## Target mean nearest-neighbour distance of Ga2InN3 (P3m1): search over biaxial strain in the (0001) plane

Calculations with PBEsol in Quantum ESPRESSO 7.5 were used to determine the biaxial strain in the (0001) plane at which the mean nearest-neighbour distance of Ga2InN3 (P3m1) reaches 1.981 Å, within 0.001 Å. No settings other than -2, -1, 0, +1 and +2 % were considered in the calculations.

The value obtained in the first run, at 0 %, is 1.971 Å.

The next run used +2 %, which gave 1.981 Å. This setting was chosen on the side indicated by physics, since stretching a crystal usually moves its atoms apart and the preceding value was too low. The target 1.981 Å is thereby reached within the tolerance, and no further runs were made.